### Search over share of Sb replaced by Bi for a target density in GeSb2Te4 (Cm)

At which share of Sb replaced by Bi does the density of GeSb2Te4 (Cm) come to 6.706 g/cm³, within 0.050 g/cm³? The question was answered with rev-vdW-DF2 calculations carried out in VASP 6.6.1. Runs are available at 0, 25, 50, 75 and 100 % and at no other settings, which means the setting in question can only be one of these.

A first calculation at 75 % yields 6.918 g/cm³.

Since the value is too high and one run cannot indicate the direction, a second calculation is carried out at 25 %, with a result of 6.431 g/cm³.

A linear estimate from the last two results places the target near 53 %. The closest setting available is 50 %, where the value is 6.675 g/cm³.

That is close enough to 6.706 g/cm³ to fall within the tolerance, and no further runs were needed.